## Tuning the density of Pb2Sb2O7 (Fd-3m) by strain along [110] under uniaxial stress

Exercise: at which strain along [110] under uniaxial stress does the density of Pb2Sb2O7 (Fd-3m) reach 8.063 g/cm³, within 0.008 g/cm³? We answer this with PBE calculations in VASP. Consider only -2, -1, 0, +1 and +2 %, since runs at any other setting are not possible here.

The first run, at −1 %, gives 8.030 g/cm³.

The current result is too low. It is known that stretching a crystal usually lowers its density. The search therefore moves to −2 %, which gives 8.067 g/cm³. This lies within the tolerance, and the search ends.